For Ga2O3 (C2/m) we set out to find the share of Ga replaced by Al at which its lattice parameter c reaches 5.871 Å, within 0.010 Å, by calculation with SevenNet-0 in SevenNet 0.13.0. Our runs are restricted to 0, 25, 50, 75 and 100 %, which means any answer must come from among these points.

The first run, at 25 %, gave 5.830 Å. As the value fell short of the target and one point could not show the way, we added a run at 75 %, which returned 5.723 Å.

A linear estimate from the latest two points places the target at roughly 6 %, and the run at the nearest setting, 0 %, returned 5.872 Å. The result matches the target of 5.871 Å within the tolerance, and with three runs made the search was finished.